This search asks at which biaxial strain in the (0001) plane ZrMoP (P-62m) reaches an in-plane stress of -2.1 GPa, within 0.2 GPa. The chgnet package with CHGNet 0.3.0 supplies the values. The available runs use -1.6, -0.8, +0.8 and +1.6 %, and nothing lies in between.

At +1.6 %, the first calculation yields 2.8 GPa. At this point the value is too high. The next run uses -0.8 %, because more stretching needs more tensile stress, and it gives -1.2 GPa. A linear estimate gives about -1.34 %. Since -1.6 % is the nearest available setting, we run it and get -2.2 GPa. That is close enough to the target of -2.1 GPa, and the search ends here.

The next table sums up the runs in the order in which the text describes them.

```
strain (%),in-plane stress (GPa)
1.6,2.8
-0.8,-1.2
-1.6,-2.2
```